Crystals that contain cobalt: search for a given transverse speed of sound

To find which of 12 crystals that contain cobalt reaches a transverse speed of sound of 2.669 km/s within 0.030 km/s, we ran PET-OMat-S calculations in UPET 0.3.1, one candidate at a time. From earlier calculations we had the following values of volume per atom for the candidates.

<table>
<tr><th>candidate</th><th>volume per atom (Å³)</th></tr>
<tr><td>CdCoO2 (P4/mmm)</td><td>12.03</td></tr>
<tr><td>CoNiAs2 (Pmma)</td><td>14.06</td></tr>
<tr><td>Nb2MnCo3 (P6_3/mmc)</td><td>12.86</td></tr>
<tr><td>TiNb5Co8Ag2 (P2/m)</td><td>14.12</td></tr>
<tr><td>Co2NiRu (Cm)</td><td>11.62</td></tr>
<tr><td>Co3Pt (Cu3Au type)</td><td>12.17</td></tr>
<tr><td>TiMn2Co4Sb (P4/mmm)</td><td>13.01</td></tr>
<tr><td>CrCo2CuO4 (C2/m)</td><td>10.54</td></tr>
<tr><td>CoCuSn4 (P4/mmm)</td><td>21.23</td></tr>
<tr><td>AlCo2Ir (P4/mmm)</td><td>12.22</td></tr>
<tr><td>CoNi2IrSi8 (P4mm)</td><td>13.72</td></tr>
<tr><td>Co2PdSi6 (P-3m1)</td><td>13.85</td></tr>
</table>

Earlier results had shown that, for crystals that contain cobalt, the volume per atom and transverse speed of sound mostly move in opposite directions, a larger volume per atom going with a lower transverse speed of sound. This informed the choice.

We started with CoNi2IrSi8, which gave 2.758 km/s. Since the result was too high, we chose TiNb5Co8Ag2, with a larger volume per atom (14.12 Å³). Its result was 2.424 km/s. Since the result was too low, we chose Co2PdSi6, with a smaller volume per atom (13.85 Å³). Its result was 2.966 km/s. The value was above the target. We moved to a larger volume per atom and took CoNiAs2 (14.06 Å³), which gave 2.663 km/s. So this was the crystal in question, found after four runs.